Here the question is which of 9 crystals that contain barium reaches a density of states near the Fermi level of 0.61 states/eV per atom, within 0.02 states/eV per atom. The candidates are calculated with PBE in SIESTA 5.4.2, one at a time. Before these calculations, the structures had been relaxed with another method, PBEsol.

The mean atomic mass is already known for every candidate and is listed in the table below.

```
candidate  structure  mean atomic mass (u)
BaNb2PbO6       P4mm                 62.63
Ba2CoWO6       Fm-3m                 61.34
BaSrSi4        I-4m2                 56.22
BaMnSn2       I4/mmm                107.42
BaLaMg4        F-43m                 62.24
BaNbPt4        F-43m                168.43
BaRu2Sb2S     P4/mmm                102.51
Ba2TiNbO6     P4/mmm                 51.14
BaCaVO4         I4mm                 41.76
```

Since earlier results for crystals that contain barium show that a higher mean atomic mass mostly goes with a higher density of states near the Fermi level, we can use the mean atomic mass to guide the choice. For the first candidate, Ba2TiNbO6, the density of states near the Fermi level is 0.20 states/eV per atom. Below the target: a higher mean atomic mass is needed, and BaRu2Sb2S, at 102.51 u, gives 0.82 states/eV per atom. This is too high, so a crystal with a lower mean atomic mass comes next: BaNb2PbO6, with 62.63 u. It gives 0.29 states/eV per atom. After three runs, it is worth taking stock. The rule behind the search, together with the values computed so far, places the wanted mean atomic mass between 62.63 u and 102.51 u. None of the candidates left to try has a value in that interval, so the search stops at this point. Of the crystals computed, BaRu2Sb2S came closest, at 0.82 states/eV per atom.